Calculations with PBEsol, run in GPAW, are made one candidate at a time to find which of 13 crystals that contain lead reaches a band gap of 0.97 eV, within 0.10 eV. Earlier calculations give the formation energy for every candidate, as shown in the table.

| candidate | formation energy (eV/atom) |
|---|---|
| Sr2ZrPbO6 (Fm-3m) | -2.5323 |
| PbTiO3 (cubic perovskite) | -2.3457 |
| Ti3WPb3O12 (R3) | -2.2192 |
| ZnPbSeS (P4/mmm) | -0.3542 |
| Si3Ge3Pb2 (Cm) | 0.2031 |
| RbInPbP2 (P-4m2) | -0.0524 |
| Cs2CdPbCl6 (P4/mmm) | -1.5401 |
| SrZrSnPbO6 (P4/mmm) | -2.3959 |
| Sr2HfPbO6 (Pmm2) | -2.5321 |
| Si2Ge4SnPb (Fmm2) | 0.1548 |
| BaMg2Pb2 (P4/nmm) | -0.4301 |
| Pb4TeSe2S (Cm) | -0.4823 |
| ZrNbPb2O6 (P4/mmm) | -2.2649 |

For crystals that contain lead, earlier results suggest that the formation energy and the band gap tend to move in opposite directions. Candidates with a higher formation energy are therefore expected to have a smaller band gap.

We start with BaMg2Pb2, which gives 0.00 eV. This is too low, so a crystal with a lower formation energy is tried next: Ti3WPb3O12, whose formation energy is -2.2192 eV/atom. It gives 3.33 eV. This is too high, so a crystal with a higher formation energy is tried next: Pb4TeSe2S, whose formation energy is -0.4823 eV/atom. It gives 0.27 eV. Since the value is too low, we turn to Cs2CdPbCl6, with a lower formation energy of -1.5401 eV/atom. The result is 1.00 eV. This is the crystal that was sought, and no further candidates need to be checked.